Task: find the share of Sb replaced by Sc that brings the mean nearest-neighbour distance of BiSb3Te4Se2 (Pm) to 2.8303 Å. The result may deviate by 0.0070 Å. We compute with PBE in VASP. Only the following settings can be computed: 0, 33.3, 66.7 and 100 %.

The first run is at 0 %. It gives 2.9313 Å.

An extreme setting was tried first. The value there is too high. Only one direction is left open. Setting 33.3 % is run next. It yields 2.8629 Å.

The last step went the right way but not far enough. So the next run is at 66.7 %, further on. It gives 2.8327 Å.

This is within the tolerance. The search ends.